Finding the share of Ir replaced by Co that gives Ga3Ir (P4_2/mnm) a chosen mean nearest-neighbour distance

Calculations with PBEsol in GPAW are used to find the share of Ir replaced by Co at which Ga3Ir (P4_2/mnm) has a mean nearest-neighbour distance of 2.419 Å. A deviation of up to 0.005 Å is accepted. The available settings are 0, 25, 50, 75 and 100 %, and no others can be run.

The search starts at 0 %. The result is 2.451 Å.

An end setting was tried first, and the value it gave lies above the target. The remaining candidates are therefore all on one side. 25 % is next and yields 2.417 Å.

This is within the tolerance, and the search ends after two runs.